Target transverse speed of sound within a set of crystals of three elements

Using PET-OMAD-S in UPET, we calculate the transverse speed of sound of 13 crystals of three elements one by one until one reaches 2.39 km/s within 0.08 km/s.

The mean atomic mass is available for all candidates:

```json
[
  {"candidate": "CuScO2", "structure": "R-3m", "mean atomic mass (u)": 35.12},
  {"candidate": "Mg4SnN4", "structure": "P-43m", "mean atomic mass (u)": 30.22},
  {"candidate": "Zn2TeSe", "structure": "P-4m2", "mean atomic mass (u)": 84.33},
  {"candidate": "ScAlGa", "structure": "Imma", "mean atomic mass (u)": 47.22},
  {"candidate": "Ti2CdPb", "structure": "Pmmm", "mean atomic mass (u)": 103.84},
  {"candidate": "HfPdSi", "structure": "half-Heusler", "mean atomic mass (u)": 104.33},
  {"candidate": "KHgCl3", "structure": "cubic perovskite", "mean atomic mass (u)": 69.21},
  {"candidate": "TaW6Mo", "structure": "P2/m", "mean atomic mass (u)": 172.49},
  {"candidate": "TlNi2S2", "structure": "I4/mmm", "mean atomic mass (u)": 77.18},
  {"candidate": "ScPdSi", "structure": "Pnma", "mean atomic mass (u)": 59.82},
  {"candidate": "MgSiSe3", "structure": "R-3", "mean atomic mass (u)": 57.86},
  {"candidate": "Sc4As3P", "structure": "Pm-3m", "mean atomic mass (u)": 54.45},
  {"candidate": "CaRu2Ge2", "structure": "I4/mmm", "mean atomic mass (u)": 77.50}
]
```

Among crystals of three elements, a higher mean atomic mass has mostly gone with a lower transverse speed of sound in earlier results, and the choice follows this. Mg4SnN4 comes first and gives 4.46 km/s. Since the value is too high, we pick HfPdSi, whose mean atomic mass is higher at 104.33 u. The result is 2.36 km/s. With the target, 2.39 km/s, met, this is the crystal sought. The search ends after two runs.